The aim is to identify, among 9 crystals that contain calcium, one with a density of states near the Fermi level of 0.582 states/eV per atom (within 0.020 states/eV per atom), calculating candidates one after another with TPSS in VASP 6.6.1. Structural relaxation had been carried out separately with PBE, prior to the calculations reported here. Each candidate's mean atomic mass, known before the search, is shown below.

| candidate | mean atomic mass (u) |
|---|---|
| Ba2CaOsO6 (Fm-3m) | 60.1 |
| CaOsS3 (I4/mcm) | 65.3 |
| CaZrSi2Pb2 (Imm2) | 100.3 |
| CaAl2GeC (P3m1) | 35.7 |
| SrCaFe2O6 (P4/mmm) | 33.5 |
| CaSn (Cmcm) | 79.4 |
| CaSiGe (R3m) | 46.9 |
| CaOsS3 (cubic perovskite) | 65.3 |
| CaZrSi2Sn2 (Imm2) | 70.8 |

In earlier results for crystals that contain calcium, a higher mean atomic mass usually came with a higher density of states near the Fermi level. Candidates were selected with this in mind.

For CaAl2GeC, the first candidate, the result is 0.200 states/eV per atom.

Below target. Next is CaSn, chosen for its higher mean atomic mass (79.4 u), with the result 0.491 states/eV per atom.

A straight line through the last two results puts the target at a mean atomic mass of about 93.1 u. Of the remaining candidates, CaZrSi2Pb2 comes nearest (100.3 u) and gives 0.584 states/eV per atom.

This matches 0.582 states/eV per atom within the tolerance, and the search ends with this crystal.